The thickness of a film with (001) faces is sought at which TiTa2C3 (Immm) has a density of states near the Fermi level of 0.328 states/eV per atom, within 0.008 states/eV per atom, using calculations with r2SCAN in GPAW. No settings other than 4.7, 9.3, 14 and 18.7 Å were accessible to the calculations.

The search starts at 4.7 Å, which gives 0.645 states/eV per atom.
The first run, at the extreme end of the available settings, gives a value above the target, so only the settings on one side remain. The next is 9.3 Å, which gives 0.323 states/eV per atom.
The result meets the target of 0.328 states/eV per atom within the tolerance, so the search stops here.